The aim was to find the share of N replaced by As for which the density of Ga2InN3 (Cmc2_1) equals 5.332 g/cm³ within 0.050 g/cm³. All runs used PBE in VASP 6.6.1. Calculations are available only at the following settings: 0, 16.7, 50, 83.3 and 100 %.

At 100 %, the calculation gives 5.171 g/cm³. The first run used the extreme setting and returned a value that was too low. This left settings on a single side of it, of which 50 % was tried next. The result was 5.778 g/cm³. A straight line through the last two runs reaches the target at about 87 %. The nearest available setting, 83.3 %, gives 5.356 g/cm³. This agrees with the target of 5.332 g/cm³ within the tolerance, and the search ends after three runs.